Target band gap search in crystals with the rock-salt structure

Using VASP 6.6.1 with G0W0@PBEsol, candidates from 12 crystals with the rock-salt structure are calculated one by one until one has a band gap of 4.9 eV within 0.3 eV. Before the calculations, each structure was relaxed with r2SCAN. For guidance, the known mean atomic mass of each candidate appears in the following table.

\begin{tabular}{lr}
\hline
candidate & mean atomic mass (u) \\
\hline
SrO & 51.8 \\
RbBr & 82.7 \\
CdTe & 120.0 \\
LiH & 4.0 \\
ZrN & 52.6 \\
TaC & 96.5 \\
BaTe & 132.5 \\
MgO & 20.2 \\
ScSe & 62.0 \\
MgS & 28.2 \\
SrSe & 83.3 \\
SrS & 59.8 \\
\hline
\end{tabular}

Among crystals with the rock-salt structure, earlier results show that a higher mean atomic mass mostly goes with a smaller band gap, and the choice follows this.

For SrS, the first candidate, the band gap is 4.0 eV. Since the result falls short of the target, SrO follows, with a lower mean atomic mass of 51.8 u, and yields 5.0 eV. That matches the target of 4.9 eV, so this is the crystal the search was looking for. Total: two runs.